Calculations with LAK in VASP were run to find the biaxial strain in the (001) plane that brought the density of KTaO3 (cubic perovskite) to 7.13 g/cm³ within 0.02 g/cm³. No runs could be made outside the settings -2, -1, 0, +1 and +2 %.

The starting point was 0 %. The result was 6.89 g/cm³. Because stretching a crystal usually lowers its density, and because the value so far was too low, the search continued with -2 %. This run gave 7.12 g/cm³. The tolerance was met, and the search ended here.